At which thickness of a film with (100) faces does the density of states near the Fermi level of ZrTiN (Cmmm) reach 0.688 states/eV per atom, within 0.006 states/eV per atom? Calculations with PBEsol in the unnamed code answer this. Calculations can be done at 3.5, 6.9, 10.4 and 13.9 Å and at no other setting.

Starting at 6.9 Å, the result is 0.707 states/eV per atom. With the value too high and the direction unknown after one run, the next run is at 13.9 Å. It yields 0.642 states/eV per atom. The results at 6.9 Å and 13.9 Å enclose the target. The next run is therefore at 10.4 Å, between them, and yields 0.684 states/eV per atom. With this value the target of 0.688 states/eV per atom is met, and no further run is needed.